At which pressure does the band gap of ZnSe (zinc blende) reach 2.003 eV, within 0.006 eV? I answered this with r2SCAN+D3(BJ) calculations in VASP 6.6.1. The only settings available for runs are 0, 0.5, 1 and 2 GPa.

The first run, at 0 GPa, gives 1.938 eV.

The next run uses 1 GPa and gives 2.001 eV. I chose it because the first run, made at the extreme setting, gave a result that was too low, so only settings on one side were left.

This meets the target of 2.003 eV within the tolerance, and I stopped after two runs.